## Choosing the thickness of a film with (111) faces for a desired work function in LuGa3 (Cu3Au type)

The target is a work function of 4.057 eV for LuGa3 (Cu3Au type), with a tolerance of 0.003 eV, and the setting to be varied is the thickness of a film with (111) faces. The calculations are done with PBE in VASP. Only the settings 4.9, 7.3, 9.8 and 12.2 Å are available for the runs.

The search begins at 7.3 Å, where the result is 4.050 eV.

Because the result is too low and a single run cannot reveal the direction to take, a further calculation follows at 9.8 Å. It gives 4.058 eV. This result lies close enough to the target, so no further runs are needed.